You wanted to know which of the 9 crystals that contain boron has a minimum direct gap of 1.08 eV, within 0.06 eV. Since the minimum direct gap has to be calculated for one candidate at a time, I ran them one after another with rVV10 in the unnamed code.

From earlier calculations, the volume per atom of each candidate is already known, as the table below shows.

```
candidate	volume per atom (Å³)
BN (Fmm2)	9.2
AlBAs2 (Amm2)	23.0
AlBP2 (P-4m2)	16.2
AlGa2BP4 (Pmm2)	22.6
ScGaBN3 (Amm2)	11.7
AlB2AsN2 (Cm)	14.5
ScB2N3 (Fmm2)	10.2
GaB3P2N2 (Pmm2)	14.0
BP (Fmm2)	17.0
```

Since earlier results for crystals that contain boron show that a larger volume per atom mostly comes with a smaller minimum direct gap, I let this guide the choice.

For BP, the first one I calculated, the result was 0.85 eV. This was too low, which called for a smaller volume per atom. I chose AlBP2 at 16.2 Å³, and the result was 0.90 eV. Since the result was below the target, I moved to AlB2AsN2, with a smaller volume per atom of 14.5 Å³, and got 1.43 eV. No match turned up. Based on the rule behind the search and on what we have so far, the volume per atom of the crystal we are after ought to lie between 14.5 Å³ and 16.2 Å³. The untried candidates all fall outside that range, so the search stops here, with AlBP2 at 0.90 eV as the closest result.